Finding the strain along [001] under uniaxial stress that gives Rh2IrSn (I4/mmm) a target volume per atom

We search for the strain along [001] under uniaxial stress that brings the volume per atom of Rh2IrSn (I4/mmm) to 15.068 Å³ within 0.009 Å³, using PBEsol in GPAW 26.7.0. Runs are available at 0, +1.2, +2.4 and +3.6 % and at no other setting.

A first calculation at +1.2 % gives 15.125 Å³. It is known that stretching a crystal usually gives it more volume. As the present result is too high, the search continues with 0 % and finds 15.069 Å³. This falls inside the tolerance, and no further run is needed.